Pressure and the volume per atom of Al2AsP (R3m)

The task is to find the pressure at which the volume per atom of Al2AsP (R3m) reaches 21.589 Å³, within 0.090 Å³. PBE calculations in VASP 6.6.1 provide the answer. The available runs cover 0, 2, 4 and 8 GPa and no settings in between.

The search begins at 0 GPa, which gives 22.155 Å³.

The current result is too high, and pressure lowers the volume per atom. The search therefore tries 2 GPa next and obtains 21.599 Å³. This is close enough to 21.589 Å³ to meet the tolerance, so no further runs follow.